This search looks for the biaxial strain in the (001) plane at which the density of Al7Ni (I4/mmm) equals 3.391 g/cm³, with a tolerance of 0.006 g/cm³. The calculations are done with PET-OMAD-S in UPET. The accessible settings are limited to 0, +1.2, +2.4 and +3.6 %.

At +3.6 %, the starting point, the result is 3.316 g/cm³.

The current result is too low, and stretching a crystal usually lowers its density. This points to +1.2 % as the next setting. The run there gives 3.391 g/cm³.

The target was 3.391 g/cm³. This result is within the tolerance, so no further run is needed.